Sheets that contain sulfur: screening by interlayer binding energy

The aim is to find, among 10 sheets that contain sulfur, one with an interlayer binding energy of 0.413 J/m² (tolerance 0.010 J/m²). Candidates are calculated one by one using PBE+D3(BJ) in GPAW. Previous calculations supply the layer spacing of each candidate, shown in the table that follows.

```
candidate                          form  layer spacing (Å)
Bi2Te2S             parallel, Te over S              9.813
GeSeS              parallel, Se over Ge              5.997
WTeS              turned 180°, S over W              6.470
Bi2Se2S            parallel, Se over Se             10.376
SnSeS            turned 180°, S over Se              6.767
PtSeS            turned 180°, S over Pt              5.194
Al2SeS           turned 180°, Se over S              8.579
MoS2       turned 180°, S over a hollow              6.090
TiSeS               parallel, S over Se              6.344
TiS2                parallel, S over Ti              5.821
```

The choice was guided by earlier results for sheets that contain sulfur: where the layer spacing is larger, the interlayer binding energy is mostly lower.

The first candidate is GeSeS, with an interlayer binding energy of 0.322 J/m². The value is below the target, so PtSeS is chosen for its smaller layer spacing of 5.194 Å. Its result is 0.510 J/m². Draw a straight line through the last two results. It reaches the target near a layer spacing of 5.608 Å. The closest remaining candidate is TiS2 (5.821 Å), and it gives 0.420 J/m². That matches 0.413 J/m² closely enough, so the search stops after three runs.